### Selection of a crystal by band gap among crystals of three elements

Which of 12 crystals of three elements has a band gap of 0.801 eV within 0.200 eV? Candidates are calculated one after the other with PBE+D3(BJ) in CP2K. The crystal structures had been relaxed with PBE before these calculations. Known values of the mean atomic mass for all candidates are given in the following table.

```
candidate,structure,mean atomic mass (u)
LuAlO3,R32,49.99
LaGaSe3,R-3c,89.11
Rb3BrCl2,P-6m2,67.87
MgZn3O4,R-3m,35.56
Zn3Cd2O5,R3m,50.10
LaLuO3,P3m1,72.38
Ag2IBr,P4/nmm,105.64
InP3O9,Cc,27.06
AgGaS2,I-42d,60.43
CuAuSn,I4/mmm,126.41
LuInCu2,Heusler,104.22
Mg3Zn2O5,C2/m,28.37
```

The selection uses a trend from earlier results for crystals of three elements: where the mean atomic mass is higher, the band gap is mostly smaller. The first candidate is CuAuSn. Its band gap comes out as 0.000 eV. Too low. Moving to a lower mean atomic mass, the next run is Ag2IBr (mean atomic mass 105.64 u), with a result of 0.819 eV. Ag2IBr meets the target with 0.819 eV, after two runs.